Among 9 crystals that contain cadmium, you look for an elastic constant C13 of 26.0 GPa, with a tolerance of 2.0 GPa. The calculations run one by one in MACE with MACE-MPA-0.

For each candidate we already know the mean nearest-neighbour distance from previous calculations, as the table shows.

```json
[
  {"candidate": "CaAlCd (P-62m)", "mean nearest-neighbour distance (Å)": 2.9729},
  {"candidate": "MnAlCdCu (P4mm)", "mean nearest-neighbour distance (Å)": 2.6317},
  {"candidate": "Cd4SiGeO8 (I-4)", "mean nearest-neighbour distance (Å)": 1.8649},
  {"candidate": "MgZnCd2Se2S2 (P3m1)", "mean nearest-neighbour distance (Å)": 2.4917},
  {"candidate": "Ti4CdP4S (I4/mmm)", "mean nearest-neighbour distance (Å)": 2.4280},
  {"candidate": "Cd4Te2SeS (R3m)", "mean nearest-neighbour distance (Å)": 2.7143},
  {"candidate": "Cd3TeSeS (P3m1)", "mean nearest-neighbour distance (Å)": 2.6719},
  {"candidate": "ScInCdC2 (P-4m2)", "mean nearest-neighbour distance (Å)": 2.4199},
  {"candidate": "Cd5CuO6 (P31m)", "mean nearest-neighbour distance (Å)": 2.1135}
]
```

Earlier results for crystals that contain cadmium show that a larger mean nearest-neighbour distance mostly goes with a lower elastic constant C13. We use this to choose the next candidate.

Cd4SiGeO8 comes first, with an elastic constant C13 of 71.4 GPa. The value is too high. Next is MgZnCd2Se2S2, whose mean nearest-neighbour distance of 2.4917 Å is larger, and the result is 31.0 GPa. A straight line through the last two results puts the target at a mean nearest-neighbour distance of about 2.5693 Å. Of the candidates left, MnAlCdCu comes nearest with 2.6317 Å, and it gives 89.4 GPa. MnAlCdCu goes against the rule of thumb and takes the value further from the target. Clearly the mean nearest-neighbour distance alone does not decide, and you carry on. To bring the value down, you take Cd4Te2SeS, with a larger mean nearest-neighbour distance (2.7143 Å), and obtain 24.9 GPa. That matches the target of 26.0 GPa, and the search ends after four runs.